Aim: a crystal among 11 crystals of space group P6_3mc with a maximum zone-centre phonon frequency without LO shift of 444.6 cm⁻¹, within 20.0 cm⁻¹. Method: PET-OMAD-S in UPET 0.3.1, one candidate at a time.

Earlier calculations give the following volume per atom for the candidates.

| candidate | volume per atom (Å³) |
|---|---|
| CdS | 24.75 |
| KHgSb | 38.21 |
| ZnHgS2 | 22.09 |
| Mg2Pd3O8 | 11.07 |
| HgS | 25.32 |
| MgHgTe2 | 33.95 |
| ScCdGe | 19.15 |
| MgZnCdTe3 | 31.83 |
| TaGaC2 | 13.37 |
| LiBeSb | 16.48 |
| SiC | 10.35 |

Earlier results for crystals of space group P6_3mc show that those with a larger volume per atom mostly have a lower maximum zone-centre phonon frequency without LO shift. I use this to guide the choice of the next candidate.

My first calculation is for HgS. It gives 285.8 cm⁻¹.

The last value is too low. I continue with ScCdGe, whose volume per atom of 19.15 Å³ is smaller, and get 232.3 cm⁻¹.

For ScCdGe, the value went the wrong way, contrary to the rule of thumb, so the volume per atom does not decide everything. I go on. Since the result falls short of the target, I choose Mg2Pd3O8, with a smaller volume per atom of 11.07 Å³. It yields 661.6 cm⁻¹.

The linear estimate points to a volume per atom of about 15.15 Å³. I take LiBeSb, whose volume per atom of 16.48 Å³ is nearest among the remaining ones, and get 454.5 cm⁻¹.

The result is close enough to 444.6 cm⁻¹, so this crystal is my answer.